**Finding the biaxial strain in the (0001) plane that gives SiGe (R-3m) a chosen mean nearest-neighbour distance**

At which biaxial strain in the (0001) plane does the mean nearest-neighbour distance of SiGe (R-3m) come to 2.4321 Å? The tolerance is 0.0010 Å. To answer this, I ran optB88-vdW calculations in CP2K 2026.2. We were limited to runs at -0.75, 0, +0.75 and +1.5 %.

The first run, at -0.75 %, gives 2.4146 Å.

So far the result is too low. Since stretching a crystal usually moves its atoms apart, the next setting should be +0.75 %. The run with +0.75 % gives 2.4297 Å.

The last step went the right way but not far enough. The next run is therefore at +1.5 %, further on. It gives 2.4362 Å.

The target of 2.4321 Å cannot be met with the available settings. It lies between the results of the neighbours +0.75 % and +1.5 %. Both results are outside the tolerance. The nearest is +0.75 %, at 2.4297 Å. The target would be reached at about +1.03 % on a straight line between them.